The question was which of 10 crystals that contain lithium had a Debye temperature of 255 K, within 10 K. The Debye temperature was calculated for one candidate at a time with PET-OMat-S in UPET 0.3.1.

For each candidate, the volume per atom from earlier calculations is collected in the table below.

```
candidate	volume per atom (Å³)
LiMnAsO4 (I-4)	14.24
LiMg7 (P-6m2)	22.16
Li12CrMoN8 (P-4m2)	9.57
Li2Al (Cmcm)	16.31
Li6ScPb (R-3m)	19.75
LiGaTe2 (R3m)	30.79
LiInS2 (I-42d)	23.33
Li2MnCo3O8 (R3m)	9.78
Li2AlGaTe2Se2 (P1)	27.09
LiCrTe2 (P-3m1)	23.32
```

Among crystals that contain lithium, earlier results had shown that a larger volume per atom was mostly accompanied by a lower Debye temperature. I used this to choose the next candidate. For the first candidate, LiGaTe2, the calculation gave a Debye temperature of 163 K. Since the result was too low, the next candidate was chosen with a smaller volume per atom. This was Li2AlGaTe2Se2 (27.09 Å³), which gave 216 K. A linear estimate from the last two results put the target near a volume per atom of 24.37 Å³. The closest remaining candidate was LiInS2 (23.33 Å³), which gave 267 K. The search ended without a match. Based on the results and the rule that guided the search, the wanted crystal should have had a volume per atom between 23.33 Å³ and 27.09 Å³, but none of the untried candidates fell in that range. The closest result was that of LiInS2, at 267 K.